ZnSe (zinc blende): strain along [110] under uniaxial stress required for a given band gap

The strain along [110] under uniaxial stress is sought at which ZnSe (zinc blende) has a band gap of 1.059 eV (tolerance 0.009 eV). Runs are done with PBEsol in FLEUR. Structures used here come from an earlier relaxation with r2SCAN. The available settings are limited to 0, +1.5, +3 and +4.5 %, and no runs are possible in between.

Run 1 at 0 %: 1.178 eV.

With +3 %, the next run gives 1.056 eV. This follows from the first run, which used the outermost setting and returned a value that was too high, so only one side of the range was left to search.

This agrees with the target within tolerance, which ends the search.

From the runs, the setting for exactly 1.059 eV is estimated by interpolation at about +2.93 %.